### Setting the strain normal to the plane of AlAs (zinc blende) by adjustment of the biaxial strain in the (111) plane

At what biaxial strain in the (111) plane does the strain normal to the plane of AlAs (zinc blende) come to 0.438 %, within a tolerance of 0.090 %? This is settled by calculations at the PBE level in CP2K. Calculations are, however, available only at -2, -1, +1 and +2 %, so the answer must be drawn from these settings alone.

At -2 %, the calculation yields 0.978 %.
+1 % is the setting taken next. The reasoning is straightforward: the value is at present too high, and a crystal that is stretched in a plane usually gets thinner across it. At +1 % the calculation gives -0.465 %.
Taking the last two results to lie on a straight line gives an estimate of about -0.9 %, and the run is made at the nearest available setting, -1 %. It gives 0.481 %.
The target of 0.438 % is thereby met to within the tolerance, and the search stops here.